**Screening crystals that contain magnesium for a specified band gap**

Of 13 crystals that contain magnesium, which reaches a band gap of 3.52 eV, within 0.30 eV? Calculations with evGW0@r2SCAN in VASP answer this, one candidate at a time. The crystal structures had been relaxed with r2SCAN before these calculations.

The following table gives the known mean atomic mass of each candidate.

| candidate | mean atomic mass (u) |
|---|---|
| Mg2Al3GaO8 (Cm) | 23.4 |
| Ca2MgTe3 (P-3m1) | 81.2 |
| CaMgC2O6 (R-3) | 18.4 |
| MgAl2O4 (R3m) | 20.3 |
| MgS (P4_2/mnm) | 28.2 |
| Mg8Si3Ge (Pm-3m) | 29.3 |
| MgGa2Se4 (I-42m) | 68.5 |
| MgZn3Te4 (P3m1) | 91.4 |
| MgWN2 (P6_3/mmc) | 59.0 |
| Mg4Te3Se (Pm-3m) | 69.9 |
| MgO (rock salt) | 20.2 |
| MgSe (rock salt) | 51.6 |
| Mg3ZnW4N8 (C2/m) | 61.6 |

Earlier results for crystals that contain magnesium show that a higher mean atomic mass mostly goes with a smaller band gap. This guides the choice of candidates. Starting with MgGa2Se4 gives a band gap of 2.68 eV. The value falls short of the target, so the next candidate has a lower mean atomic mass. MgWN2, at 59.0 u, gives 1.71 eV. MgWN2 gives a result further from the target, contrary to the rule of thumb. So more than mean atomic mass matters. We are below the target, so we go to MgSe, whose mean atomic mass is lower at 51.6 u. This gives 3.33 eV. This meets the target within the tolerance, so the search ends here with this crystal.